Which of 14 crystals of space group P6/mmm has a maximum zone-centre phonon frequency without LO shift of 754 cm⁻¹, within 30 cm⁻¹? The maximum zone-centre phonon frequency without LO shift is calculated for one candidate at a time, with PBEsol in CP2K 2026.2. Table of volumes per atom, one per candidate, from earlier calculations:

| candidate | volume per atom (Å³) |
|---|---|
| RbIn3Se2 | 28.73 |
| LaTiAl4 | 19.92 |
| ScB2 | 9.84 |
| YSi2 | 18.73 |
| RbK3Se2 | 40.20 |
| MnB2 | 7.44 |
| TiB2 | 8.41 |
| HfB2 | 9.76 |
| YAg2 | 21.19 |
| AlB2 | 8.56 |
| LaHg2 | 25.68 |
| SrGa2 | 25.18 |
| WB2 | 8.66 |
| TaB2 | 9.01 |

Guide for this search: among crystals of space group P6/mmm, those with a larger volume per atom mostly have a lower maximum zone-centre phonon frequency without LO shift. This comes from earlier results.

TaB2 is calculated first. It gives 817 cm⁻¹.

That is too high. Next comes a crystal with a larger volume per atom: ScB2, at 9.84 Å³. It gives 768 cm⁻¹.

The target was 754 cm⁻¹. This crystal meets it. No further candidates are needed.